At which biaxial strain in the (010) plane does the in-plane stress of TaW5Mo2 (Pm) reach -4.840 GPa, within 1.000 GPa? We answer this with calculations using EAM in LAMMPS 22 Jul 2025. Settings in between cannot be run. The allowed settings are -2, -1, +1 and +2 %.

The first setting tried is +2 %. It yields 8.917 GPa.

So far the result is too high. Since more stretching needs more tensile stress, we move to -1 %. The result is -5.222 GPa.

The tolerance is met. The search took two runs in total.

Interpolation gives a finer answer. Exactly -4.840 GPa would need about -0.92 %.